Calculations with rVV10 in Quantum ESPRESSO are used to determine the biaxial strain in the (0001) plane at which the band gap of Sc2Ge2Te5 (P-3m1) comes to 0.66 eV, within a tolerance of 0.02 eV. In answering it, we can draw only on calculations at -3, -2, -1 and 0 %, the settings at which runs are possible.

Starting at −3 %, we obtain 0.36 eV. With the first setting at the end of the range giving a value that is too low, there is only one direction left in which to look. The search therefore continues with −1 %, which yields 0.59 eV.

If the last two results are joined by a straight line, the target falls at about −0.4 %. The closest setting on offer is 0 %, which gives 0.66 eV. That is within the tolerance around the target of 0.66 eV, which brings the search to an end.